For TiTa2NbO8 (Immm), runs with PBEsol in SIESTA were used to locate the pressure that gives a lattice parameter c of 6.8394 Å ± 0.0030 Å. Calculations are available only at the following settings: 0, 2, 4 and 6 GPa.

At 4 GPa, the initial calculation yields 6.8045 Å. As pressure usually shortens the lattice parameters, and the value obtained so far was too low, the search continued with 2 GPa. The result was 6.8225 Å.

A linear estimate from the last two results places the target near 0.1 GPa. The closest setting, 0 GPa, gives 6.8403 Å. The result is close enough to 6.8394 Å, so no further runs are needed. The search took three runs.

All of the runs described in this section appear in the table below, ordered as they were performed.

```
pressure (GPa)   c (Å)
4               6.8045
2               6.8225
0               6.8403
```